## A target band gap among crystals of four elements

Among 9 crystals of four elements, I looked for one with a band gap of 1.43 eV, give or take 0.10 eV. Each candidate was calculated separately with PBEsol in SIESTA 5.4.2. These are the formation energy values from earlier calculations, one per candidate:

| candidate | structure | formation energy (eV/atom) |
|---|---|---|
| NaLiZnS2 | I-4m2 | -1.0467 |
| ZnHgSiS4 | I-4 | -0.5728 |
| YScGaN3 | P3m1 | -1.5384 |
| LuScSi2O7 | C2 | -3.2780 |
| CuPbSO | Pmmm | -0.3487 |
| MnCdSeS | R3m | -0.4829 |
| Cs4CdPb3Br12 | Im-3m | -1.5403 |
| Sr2TaBiO6 | I4/m | -2.7049 |
| CaLi4CdSn2 | R-3m | -0.4381 |

Earlier results for crystals of four elements show that a higher formation energy mostly goes with a smaller band gap, so that's a useful guide for picking the next candidate. The first candidate is CaLi4CdSn2, and its band gap comes out at 0.00 eV. Too low. Moving to a lower formation energy, the next candidate is YScGaN3 (-1.5384 eV/atom), which gives 0.70 eV. The linear estimate from the last two results is a formation energy of about -2.6859 eV/atom. Sr2TaBiO6 comes closest among those left, with -2.7049 eV/atom, and gives 2.65 eV. That's above the target. Next is Cs4CdPb3Br12, whose formation energy is higher at -1.5403 eV/atom, and it gives 1.45 eV. It's within the tolerance, so this is the one. Total: four runs.